# Locating a crystal with a given refractive index among crystals of space group R-3

The search is among 11 crystals of space group R-3. The target is a refractive index of 1.806, within 0.030. Calculations are made singly, with PBEsol in VASP.

Earlier calculations give the following values of minimum direct gap for the candidates.

```
candidate,minimum direct gap (eV)
LiNbO3,4.0
MgTiAl2O6,3.4
LuSbO3,3.0
CaGeO3,4.3
LiAlC2O6,5.3
Li2MoGeO6,2.6
La2TiPbO6,2.1
LaZn2SbO6,2.8
MgCdC2O6,4.5
LuInO3,2.7
LiNbCl6,2.2
```

Earlier results are available for crystals of space group R-3. They show that those with a larger minimum direct gap mostly have a lower refractive index, and the candidates are chosen accordingly.

For LuSbO3, taken first, a refractive index of 2.294 is found. Too high a value is found. Next comes MgCdC2O6, whose minimum direct gap is larger, at 4.5 eV. The result is 1.767. The target is placed at a minimum direct gap of about 4.4 eV by a straight line. The nearest candidate left is CaGeO3, with 4.3 eV. It gives 1.957. The search ends without a match. From the results so far and the search rule, the wanted crystal should have a minimum direct gap between 4.3 eV and 4.5 eV. No untried candidate falls in this range. The closest result was obtained for MgCdC2O6, at 1.767.